This search addresses the biaxial strain in the (0001) plane at which SrZnCdAs2 (P3m1) attains a volume per atom of 24.386 Å³ (tolerance 0.040 Å³), using the unnamed plane-wave code at the PBEsol level. The search was confined to the discrete settings 0, +1, +2 and +3 %.

The search is started at +1 %, where 23.796 Å³ is obtained. The current value was too low. Given that stretching a crystal usually gives it more volume, a run at +3 % was carried out, and 24.384 Å³ was found. With this value, the target of 24.386 Å³ is reached within the tolerance after two runs, and the search was stopped.